Using PBE in VASP 6.6.1, we will calculate the density of states near the Fermi level of 11 crystals of space group Cmmm that contain niobium one by one until we find one at 1.69 states/eV per atom, allowing a deviation of 0.05 states/eV per atom.

The table below collects the mean nearest-neighbour distance for all candidates, known from earlier calculations.

```json
[
  {"candidate": "TaNbMo2", "mean nearest-neighbour distance (Å)": 2.77},
  {"candidate": "HfNb", "mean nearest-neighbour distance (Å)": 2.95},
  {"candidate": "NbVS4", "mean nearest-neighbour distance (Å)": 2.37},
  {"candidate": "TaNb3C4", "mean nearest-neighbour distance (Å)": 2.24},
  {"candidate": "Nb4CN3", "mean nearest-neighbour distance (Å)": 2.19},
  {"candidate": "SrLiNb2O6", "mean nearest-neighbour distance (Å)": 2.13},
  {"candidate": "TaNb", "mean nearest-neighbour distance (Å)": 2.87},
  {"candidate": "TiNbO4", "mean nearest-neighbour distance (Å)": 2.01},
  {"candidate": "NbSi3C4", "mean nearest-neighbour distance (Å)": 2.05},
  {"candidate": "NbW", "mean nearest-neighbour distance (Å)": 2.80},
  {"candidate": "NbVO4", "mean nearest-neighbour distance (Å)": 2.00}
]
```

Here a trend helps: among crystals of space group Cmmm that contain niobium, a larger mean nearest-neighbour distance mostly goes with a higher density of states near the Fermi level, according to earlier results. This guides which candidate to try next. To start, we calculate NbVO4 and obtain 0.56 states/eV per atom. This is too low, so a crystal with a larger mean nearest-neighbour distance is taken next: TaNb, with 2.87 Å. It gives 1.44 states/eV per atom. That falls short, so the next candidate is HfNb, with a larger mean nearest-neighbour distance of 2.95 Å. Its result is 1.66 states/eV per atom. At 1.66 states/eV per atom, HfNb meets the target, and the search is complete after three runs.